For Al3GaSb4 (P-43m), a formation energy of -0.19 eV/atom is targeted, with a tolerance of 0.01 eV/atom. The share of Sb replaced by As is varied, and each setting is calculated with revPBE in GPAW 26.7.0. The available runs cover the settings 0, 25, 50, 75 and 100 %. No other setting can be run.

A first calculation is made at 50 %. It yields -0.29 eV/atom. The result lies below the target. To find the direction, a second run follows at 0 %, giving -0.19 eV/atom. This result lies within the tolerance, so the search ends here.